Using MACE-MPA-0+D3(BJ) in MACE 0.3.16, the defect formation energy is calculated for candidates from 13 gallium vacancies in crystals that contain phosphorus in turn until one lies within 0.05 eV of 2.94 eV.

For each candidate, the outward shift of the neighbours from earlier calculations is given below.

```
candidate   crystal structure                                                                                defect  mean outward shift of neighbours (Å)
GaInP2                     Cm                                            Ga vacancy (site 1 of 3), cell of 35 atoms                                  -0.1
GaIn3As3P                 R3m                                                          Ga vacancy, cell of 31 atoms                                  -0.2
Al2Ga3AsP4               Imm2                                   Ga vacancy (next to 1 As and 3 P), cell of 29 atoms                                  -0.2
AlGa5P6                  P3m1                                            Ga vacancy (site 1 of 5), cell of 47 atoms                                  -0.2
GaAlP2                    R3m                                                          Ga vacancy, cell of 27 atoms                                  -0.2
AlGa5P3N3                P3m1                                            Ga vacancy (site 3 of 5), cell of 47 atoms                                   0.1
AlGa2SbP2                Imm2  Ga vacancy (next to 4 P), −2.25% biaxial strain in the (001) plane, cell of 29 atoms                                  -0.2
Ga4InP5                  Imm2                                            Ga vacancy (site 1 of 2), cell of 29 atoms                                  -0.2
Ga5As4P                   R3m                                            Ga vacancy (site 4 of 5), cell of 29 atoms                                  -0.3
GaInSbP                  Pmm2                                                          Ga vacancy, cell of 31 atoms                                  -0.3
Ga5Sb2As2P                R3m                                            Ga vacancy (site 2 of 5), cell of 29 atoms                                  -0.5
Al2Ga2BP5                 R3m                                            Ga vacancy (site 1 of 2), cell of 29 atoms                                  -0.3
Ga6PN5                     Cm                                            Ga vacancy (site 2 of 6), cell of 23 atoms                                   0.2
```

For gallium vacancies in crystals that contain phosphorus, earlier results link a larger outward shift of the neighbours with a higher defect formation energy in most cases. Candidates are picked on that basis. The Ga vacancy in GaInP2 is calculated first and gives 2.80 eV. To bring the value up, the Ga vacancy in AlGa5P3N3 is calculated next, with a larger outward shift of the neighbours of 0.1 Å. It yields 2.96 eV. This crystal is the one that was looked for, and the search ends here.